# The thickness of a film with (10-10) faces that gives NiTe2 (CdI2 type) a chosen mean nearest-neighbour distance

Runs with PBE in VASP determine the thickness of a film with (10-10) faces at which NiTe2 (CdI2 type) has a mean nearest-neighbour distance of 2.5369 Å, within 0.0010 Å. Only the settings 6.7, 10, 13.3 and 16.6 Å are available for this search.

The initial setting is 6.7 Å, and the result is 2.5250 Å.

The first result, from a setting at the end of the range, lies below the target. The remaining settings all lie on one side, and the search picks 13.3 Å from them. This run returns 2.5446 Å.

The target lies between the results at 6.7 Å and 13.3 Å, so the next run uses 10 Å, which lies between them. It gives 2.5371 Å.

This meets the target of 2.5369 Å within the tolerance, so no further run follows.

All runs appear below in the sequence in which they were carried out.

<table>
<tr><th>thickness (Å)</th><th>mean nearest-neighbour distance (Å)</th></tr>
<tr><td>6.7</td><td>2.5250</td></tr>
<tr><td>13.3</td><td>2.5446</td></tr>
<tr><td>10</td><td>2.5371</td></tr>
</table>